This exercise finds the biaxial strain in the (010) plane giving ZrTiSi2 (P2_1/m) a density of 4.97 g/cm³, within 0.01 g/cm³. All runs are PBE calculations in VASP. Only the settings -0.5, 0, +0.5 and +1 % are available for runs.

At 0 %, the first calculation yields 4.93 g/cm³.

The value so far is too low. Since stretching a crystal usually lowers its density, the next run uses -0.5 %. It gives 4.97 g/cm³. The deviation from the target of 4.97 g/cm³ is within the tolerance, so no further runs are needed.